**Searching among crystals that contain niobium for a wanted formation energy**

This section searches 13 crystals that contain niobium for one with a formation energy of -0.81 eV/atom. A deviation of 0.06 eV/atom is allowed. Each candidate is calculated separately with PET-MAD-S 1.6 in UPET.

The mean atomic mass is already known for every candidate. It is listed in the table below.

```
candidate         mean atomic mass (u)
TaNbB2 (P4/mmm)                   73.9
Ta3Nb (P4/mmm)                   158.9
NbV5Sn2 (P-4m2)                   73.1
NbMoCN (P6_3mc)                   53.7
TiNb4C2N3 (R3m)                   48.6
Ta2NbC3 (C2/m)                    81.8
NbSe (NiAs type)                  85.9
TiNb3N4 (Imm2)                    47.8
Hf2NbVN4 (P-6m2)                  69.6
HfNb4C2N3 (R3m)                   61.6
TiNb (Pmmn)                       70.4
Nb6AuIr (Pm-3)                   118.3
Nb3Mo5N8 (Cm)                     54.4
```

Among crystals that contain niobium, a higher mean atomic mass mostly goes with a higher formation energy. This is known from earlier results. It helps us choose the next candidate.

1. The first candidate is TiNb. Its formation energy comes out as 0.10 eV/atom.
2. The value lies above the target. A crystal with a lower mean atomic mass is therefore next. This is TiNb3N4, at 47.8 u. The result is -1.50 eV/atom.
3. The last two results define a straight line. On this line, the target lies at a mean atomic mass of about 57.5 u. The next candidate is Nb3Mo5N8, with 54.4 u. It gives -0.80 eV/atom.

The result lies within the tolerance. This crystal is the answer, found after three runs.